**Searching crystals of space group R-3m for a chosen minimum direct gap**

One by one, 12 crystals of space group R-3m are calculated with TASK in GPAW, with the goal of finding a minimum direct gap of 3.2 eV within 0.2 eV. Structural relaxation had been carried out beforehand with r2SCAN, and these structures were used without change. The table below lists the mean atomic mass of each candidate, which is already known.

```
candidate,mean atomic mass (u)
Ge2SeS,64.07
SrCN2,31.91
SrHfN2,73.53
LuTlSe2,134.32
HfZnN2,67.97
Mg3ZnSi2O8,23.03
NaLuS2,65.52
MgGeN2,31.24
Mg3ZnSn2O8,35.98
Mg3ZnGe2O8,29.40
AlAgS2,49.74
ScTlSe2,101.82
```

Among crystals of space group R-3m, a higher mean atomic mass has mostly gone together with a smaller minimum direct gap in earlier results, and the search makes use of this.

For Mg3ZnGe2O8, the first candidate, the calculated minimum direct gap is 4.2 eV. This is too high, so a crystal with a higher mean atomic mass is chosen next: AlAgS2, with a mean atomic mass of 49.74 u. It gives 3.3 eV. The search thus ends with this crystal, which matches the target of 3.2 eV within the tolerance. In total it took two runs.